We want the strain along [010] under uniaxial stress at which GaSBr (Pmmn) has a mean nearest-neighbour distance of 2.477 Å, to within 0.001 Å. To find it we run PBE+D3(BJ) in VASP at several settings. Runs are possible only at -3.6, -2.4, -1.2 and 0 %.

At 0 % the result is 2.455 Å. The first run sat at one end of the available range and came out too low, so only settings on one side remain. The next run uses -2.4 % and gives 2.469 Å. A linear estimate from the last two runs points to about -3.8 %. We run at the closest available setting, -3.6 %, and get 2.477 Å. This is within the tolerance, and the search is complete after three runs.